### Which biaxial strain in the (001) plane gives Hf2N2O (C2/m) the wanted density

The aim is the biaxial strain in the (001) plane at which the density of Hf2N2O (C2/m) comes to 11.64 g/cm³, within 0.03 g/cm³. The runs use PBEsol in VASP 6.6.1. Only the settings -2, -1, 0, +1 and +2 % can be computed.

A first calculation at -2 % returns 11.79 g/cm³. So far the result is too high. Because stretching a crystal usually lowers its density, the search moves to -1 %. The result there is 11.64 g/cm³. The result lies close enough to 11.64 g/cm³, within the tolerance, and the search is complete.